The question here is at which strain along [0001] under uniaxial stress the transverse strain of NaNbO3 (R3c) reaches -0.34 %, within 0.03 %. We answer it with PBE calculations in Quantum ESPRESSO 7.5. The available settings are -1.5, -0.75, +0.75 and +1.5 %, and no others can be run.

At -0.75 %, the first calculation gives 0.16 %. The value so far is too high. Since a crystal that is stretched in one direction usually shrinks across it, the next setting to try is +0.75 %, and it gives -0.17 %. From a straight line through the last two points, the target should be at roughly +1.52 %. At +1.5 %, the nearest setting, we get -0.33 %. This is close enough to the target of -0.34 %, which ends the search after three runs.